Which of 13 crystals that contain beryllium has a bulk modulus of 65.81 GPa, within 2.00 GPa? The bulk modulus is calculated for one candidate at a time, with PBEsol in Quantum ESPRESSO.

Earlier calculations give the volume per atom of each candidate. The table lists them.

```
candidate	structure	volume per atom (Å³)
BeSe	zinc blende	16.9
Ca2BeN2	I4/mmm	14.2
BeSe	wurtzite	16.8
ZnBeSe2	P3m1	19.6
Zn2BeSeS2	P3m1	18.5
BeTe	rock salt	18.7
BeCd3Te4	P-43m	30.9
BeTe	NiAs type	18.7
BeAlNi2	Heusler	10.3
Be4Te3S	P-43m	19.9
ZnBeSe2	R3m	19.6
LiBeP	P4/nmm	12.7
BeCl2	P3_121	20.5
```

Earlier results for crystals that contain beryllium show that a larger volume per atom mostly goes with a lower bulk modulus. We use this to choose.

Ca2BeN2 is calculated first. Its bulk modulus is 92.52 GPa.

The result is above the target. We pick a crystal with a larger volume per atom. This is Zn2BeSeS2, at 18.5 Å³. It gives 77.91 GPa.

A linear estimate from the last two results gives a volume per atom of about 22.1 Å³. The closest remaining candidate is BeCl2 (20.5 Å³). Its result is 21.83 GPa.

That is too low. So a crystal with a smaller volume per atom is next: BeTe (rock salt), with 18.7 Å³. It gives 74.38 GPa.

That is too high. So a crystal with a larger volume per atom is next: Be4Te3S, with 19.9 Å³. It gives 67.64 GPa.

This crystal fits. The search stops here.